Calculations with rVV10 in the unnamed code are used to find the strain along [001] under uniaxial stress at which WMoTe4 (Pmma) has a mean nearest-neighbour distance of 2.7589 Å. A deviation of up to 0.0004 Å is accepted. Only -1, -0.5, 0, +0.5 and +1 % are possible as settings for the runs.

The first run, at -0.5 %, gives 2.7626 Å.

The current result is too high, and stretching a crystal usually moves its atoms apart. The search therefore continues with -1 %, which gives 2.7588 Å.

This is within the tolerance, and the search ends after two runs.

Between the runs, the value would be exactly 2.7589 Å at about -0.987 %, by interpolation.